Using PBE in VASP, I search for the pressure that gives V2CuAuSe4 (P-6m2) a density of states near the Fermi level of 0.399 states/eV per atom, with a tolerance of 0.003 states/eV per atom. The workflow only runs at a fixed set of settings, so I can choose among 0, 5, 10 and 15 GPa and no other values.

I start at 0 GPa, which gives 0.518 states/eV per atom.

Because the first run, at the end of the range, gave a value that was too high, I could only move in one direction. I chose 5 GPa and obtained 0.437 states/eV per atom.

The last step went the right way but not far enough, so I run further on at 10 GPa. It gives 0.406 states/eV per atom.

Still short of the target, I go further in the same direction, to 15 GPa, which gives 0.398 states/eV per atom.

The value is within the tolerance, which completes the search in four runs.

Exactly 0.399 states/eV per atom would lie at about 14.38 GPa, interpolated between the runs.